This search seeks the biaxial strain in the (0001) plane at which the density of TiReSe2S2 (P-6m2) equals 7.069 g/cm³ within 0.010 g/cm³, computed with PBE+D3(BJ) in VASP. Calculations are available only at -2.25, -1.5, -0.75 and 0 %.

We begin at -0.75 % and obtain 6.905 g/cm³.

The value is too low. Since stretching a crystal usually lowers its density, the next setting is -1.5 %, which gives 6.993 g/cm³.

From a straight line through the last two points, the target lies near -2.15 %. The run at -2.25 %, closest to it, yields 7.067 g/cm³.

This meets the target of 7.069 g/cm³ within tolerance, ending the search after three runs.